This workflow searches 11 crystals of space group P1 for a band gap of 3.493 eV, accepting results within 0.100 eV. Each candidate is calculated in turn with mBJ in VASP. These calculations start from structures that had already been relaxed with PBE. Below, the candidates are listed together with their mean atomic mass, which is known beforehand.

| candidate | mean atomic mass (u) |
|---|---|
| Si2GeSn3S12 | 48.3 |
| Mg3Zn3Hg2Se4S4 | 69.6 |
| AlGaIn2Sb4 | 101.7 |
| Si2GeSn3Se12 | 79.6 |
| Mg4SiGe2SnN8 | 31.3 |
| Si2GeSn3O12 | 37.6 |
| Mg4Zr2SiSnN8 | 33.7 |
| Mg4Hf2SiSnN8 | 44.6 |
| Hf2TiGeO8 | 50.5 |
| CaZnCd2O4 | 49.3 |
| SiGe3Sn4N8 | 52.1 |

The choice of candidate is guided by earlier results for crystals of space group P1: in these, the mean atomic mass and band gap mostly move in opposite directions, so a higher mean atomic mass points to a smaller band gap.

The search starts with Mg4SiGe2SnN8. Its band gap comes out at 3.713 eV.

As the value exceeds the target, a crystal with a higher mean atomic mass is chosen next. This is Mg4Zr2SiSnN8, at 33.7 u, and the result is 3.524 eV.

As this falls within the tolerance, the search ends with this crystal after two runs.